Finding the share of As replaced by Sb that gives ZnAlAsSe (R3m) the wanted lattice parameter a

Using PBEsol in the unnamed plane-wave code, I vary the share of As replaced by Sb until the lattice parameter a of ZnAlAsSe (R3m) is 4.13 Å to within 0.01 Å. I can only run the calculations at 0, 33.3, 66.7 and 100 %.

Starting at 33.3 %, I get 4.07 Å. Below target. One run is not enough to choose a direction, so next is 100 %, giving 4.20 Å. The last two runs, joined by a straight line, point to about 64 %. The closest I can take is 66.7 %, which gives 4.13 Å. That matches 4.13 Å within tolerance. Done.